Screening crystals that contain nickel for a target Debye temperature

The aim is to find, among 13 crystals that contain nickel, one with a Debye temperature of 503 K, to within 8 K. The Debye temperature is calculated with EAM in LAMMPS, one candidate at a time. For each candidate, the mean nearest-neighbour distance from earlier calculations is as follows.

```
candidate     structure  mean nearest-neighbour distance (Å)
Fe2Ni5             R-3m                                2.454
Fe3CoNi5Pd3        Pmm2                                2.548
Al8CoNi7           Pmmm                                2.448
FeNiPd             Imm2                                2.572
CoNi2Pt             R3m                                2.503
Ni2Cu3Au3          P2/m                                2.612
Ta8Co3Ni           P422                                2.576
CoNiPd2            Pmm2                                2.571
CoNiPd2              Cm                                2.576
Co2Ni2PdPt3        Amm2                                2.600
NiAg3        Cu3Au type                                2.820
Zr3Al3NiCu2       P-62m                                2.596
Fe7Co4Ni3            Pm                                2.510
```

Among crystals that contain nickel, a larger mean nearest-neighbour distance has mostly gone with a lower Debye temperature in earlier results. The choice follows this.

The first candidate is Ni2Cu3Au3, with a Debye temperature of 211 K.

Too low, so the search moves to a smaller mean nearest-neighbour distance and takes Al8CoNi7, with 2.448 Å. The result is 504 K.

That matches the target of 503 K within the tolerance, so this is the crystal looked for, found after two runs.